**Picking one of the crystals of four elements by its elastic constant C13**

The task is to pick out, from 16 crystals of four elements, a crystal whose elastic constant C13 is 65.9 GPa within 5.0 GPa. Each candidate is calculated in turn with PBEsol, using the unnamed code.

We already have the volume per atom of each candidate from earlier calculations. I have listed them here:

| candidate | structure | volume per atom (Å³) |
|---|---|---|
| AlGaCO | P3m1 | 11.858 |
| AlWAsC | P3m1 | 15.814 |
| Ba2ZrNbO6 | P4/mmm | 14.063 |
| LaSc2S4Br | P4/mmm | 28.562 |
| BaSrBiCl | P4/mmm | 36.603 |
| Ba3In2O5F2 | I4/mmm | 16.457 |
| MgZn5Te3Se3 | P3m1 | 25.854 |
| LiAl3As2Se2 | P-4m2 | 22.817 |
| CeGaNi2As | I4mm | 16.040 |
| TaAl5CuW | P4/mmm | 14.864 |
| SiBPN4 | R3 | 11.818 |
| NbAlWC | P-6m2 | 13.662 |
| InAg2BS4 | I-4 | 19.587 |
| LiIn2BiS2 | I-4m2 | 26.646 |
| TaWSiC | P3m1 | 12.960 |
| ZrHfGe2O8 | I-4 | 10.343 |

The choice was guided by earlier results for crystals of four elements, where those with a larger volume per atom mostly had a lower elastic constant C13.

The first calculation, for CeGaNi2As, gave 105.5 GPa.

That is too high, so the next candidate has a larger volume per atom: LiAl3As2Se2, with 22.817 Å³. It gave 36.6 GPa.

From the two latest results, a straight line suggests a volume per atom of roughly 19.935 Å³. Among the remaining candidates, InAg2BS4 is closest with 19.587 Å³. Its result was 69.0 GPa.

Since that is close enough to 65.9 GPa, this crystal is the one the search was meant to find, and the search ends after three runs.